The target is a density of states near the Fermi level of 0.586 states/eV per atom for Zr3O2 (R-3c), to within 0.010 states/eV per atom. Runs with PBEsol in the unnamed code at different values of the thickness of a film with (10-11) faces are used to locate it. Only the settings 6.9, 9.2, 11.5 and 13.8 Å were available for the runs.

Starting at 11.5 Å, we obtain 0.543 states/eV per atom. That result is too low. To see which direction raises it, a second run is made at 9.2 Å, giving 0.589 states/eV per atom. The search is therefore complete after two runs.